Worked example: the share of Ta replaced by Nb at which TaVC2 (P-6) reaches a given Young's modulus

Worked exercise: using PET-OMAD-S in UPET, determine the share of Ta replaced by Nb for which the Young's modulus of TaVC2 (P-6) equals 299.46 GPa to within 1.00 GPa. The calculations can be carried out only at the following settings: 0, 33.3, 66.7 and 100 %.

We begin at 100 % and obtain 276.04 GPa. With the first run made at a limit of the range and its value too low, settings on only one side are left for consideration. 33.3 % is selected next. The result is 292.26 GPa. A straight line through the last two runs reaches the target at about 4 %. The nearest available setting is 0 %, which gives 300.02 GPa. We are within the tolerance, so the search is complete.